The task is to find which of 15 crystals that contain titanium has a mean nearest-neighbour distance of 2.162 Å, to within 0.030 Å. Calculations with MACE-MPA-0 in MACE give the mean nearest-neighbour distance of one candidate at a time. The table below lists the mean atomic mass of each candidate, which is already known.

```
candidate           mean atomic mass (u)
SrTiGa2O6 (P4/mmm)                  37.1
TiNi2Au (Heusler)                   90.6
TiFeNiPt (P4mm)                     89.4
BaTi2PbO6 (P4mm)                    53.6
Ti3Ga (P6_3/mmc)                    53.3
Cs2TiCl6 (Fm-3m)                    58.5
TiNbS4 (Cmmm)                       44.8
TiNb2CN2 (P-3m1)                    45.6
YTiO3 (R-3c)                        37.0
Mg4TiSiO8 (F-43m)                   21.5
TiNb3Ru5Mo (Pm)                     92.8
Ti4Pd3Ir (P4/mmm)                   87.9
KZrTiSnO6 (Cm)                      39.3
TiPdSi (P-62m)                      60.8
ScTi3C4 (Cmmm)                      29.6
```

Earlier results indicate that, within crystals that contain titanium, the mean nearest-neighbour distance is mostly larger where the mean atomic mass is higher. This trend guides the selection.

1. A calculation for Ti4Pd3Ir, the first candidate, yields 2.719 Å.
2. The value lies above the target, and TiNb2CN2, with a lower mean atomic mass of 45.6 u, comes next. The calculation yields 2.164 Å.

This crystal is the one the search looks for, so the search ends.